Which of 10 films with (11-20) faces has an ionisation energy of 5.3 eV, within 0.1 eV? Candidates are calculated one at a time, using r2SCAN in VASP. The geometries are PBE-relaxed. Earlier calculations supply the band gap for each candidate. The table below gives them.

```
candidate,crystal structure,film,band gap (eV)
Pb2TeSe(11-20),R-3m,9.0 Å,1.31
Al2InSb2As(11-20),P3m1,8.7 Å,1.13
LiTaO3(11-20),R3c,7.8 Å,3.45
Cd2TeSe(11-20),P3m1,9.1 Å,1.84
GaAlSb2(11-20),R3m,6.6 Å,0.26
Si2GeSn(11-20),P3m1,"6.2 Å, H-capped",2.24
Mg2SeS(11-20),R3m,10.3 Å,3.39
Y2Te2O(11-20),P-6m2,8.0 Å,1.20
AlIn4As4P(11-20),R3m,8.6 Å,1.35
MgSiN2(11-20),P3m1,9.3 Å,2.10
```

For films with (11-20) faces, band gap and ionisation energy tend to rise together. Earlier results show a larger band gap mostly paired with a higher ionisation energy. This steers the choice.

First up: Y2Te2O(11-20), with a calculated ionisation energy of 4.4 eV. That is too low. The next candidate has a larger band gap: Si2GeSn(11-20), at 2.24 eV. It gives 5.3 eV. This is the crystal sought. The search ends after two runs.